### NiPdGe2 (P2_1/m): choosing the biaxial strain in the (001) plane to obtain a given in-plane stress

To find the biaxial strain in the (001) plane that brings the in-plane stress of NiPdGe2 (P2_1/m) to -0.9 GPa within 0.2 GPa, a series of PBE calculations was run in VASP. Calculations are, however, available only at -1, -0.5, +0.5 and +1 %, so the answer must be drawn from these settings alone.

Starting at +0.5 %, one obtains 0.8 GPa.

Because more stretching needs more tensile stress, a value that is too high indicates which side of the range to explore. The next run, at -0.5 %, yields -0.8 GPa.

With the target met to within the tolerance, nothing further is required.